## Which share of In replaced by Ga gives In6Te2Se3S (single layer) the mean nearest-neighbour distance we want?

The task is to find the share of In replaced by Ga at which In6Te2Se3S (single layer) has a mean nearest-neighbour distance of 2.5037 Å, within 0.0050 Å, using PET-OMat-S calculations in UPET. Here the choice is restricted: a run can be set up at 0, 16.7, 66.7, 83.3 and 100 %, but nowhere else.

To begin with, a calculation at 100 % yields 2.4801 Å. A shortfall at the very edge of the range tells us where not to look. The search therefore continues on the one remaining side with 66.7 %, which returns 2.5132 Å. A straight line through the last two runs reaches the target at about 76 %. The nearest available setting is 83.3 %, which gives 2.5019 Å. That meets the target within the tolerance, so no further runs are needed.